## Target ionisation energy among films that contain silicon

The aim is to find a crystal among 10 films that contain silicon whose ionisation energy is 8.3 eV, accurate to 0.1 eV. Candidates are run one at a time with RPBE in SIESTA. The crystal structures were relaxed beforehand with PBEsol.

The band gap of each candidate is already known from earlier calculations and is listed below.

| candidate | crystal structure | film | band gap (eV) |
|---|---|---|---|
| Si2GeC(010) | Cm | 6.8 Å | 0.33 |
| Si2Ge3Sn(100) | I-4m2 | 4.0 Å, H-capped | 1.58 |
| Si3N4(0001) | P6_3/m | 5.8 Å | 2.29 |
| Sr2Si(010) | Pnma | 10.2 Å | 0.50 |
| SiC(10-10) | P6_3mc | 10.7 Å, H-capped | 2.65 |
| Al4SiO8(001) | C2/m | 14.8 Å | 2.70 |
| Si3Sn(11-20) | R3m | 6.1 Å, H-capped | 1.56 |
| SiO2(100) | P2_1 | 4.4 Å | 5.78 |
| Si3Ge2(100) | C2/m | 9.8 Å, H-capped | 1.12 |
| ZnSiN2(11-20) | R-3m | 8.5 Å | 1.64 |

In earlier work on films that contain silicon, the ionisation energy has generally been higher where the band gap is larger, so we pick candidates with that in mind.

A first calculation, for Si3N4(0001), yields an ionisation energy of 6.0 eV. This is below the target, so we move to a crystal with a larger band gap, namely SiO2(100) (5.78 eV), which gives 8.3 eV. This crystal is the one sought, which ends the search after two runs.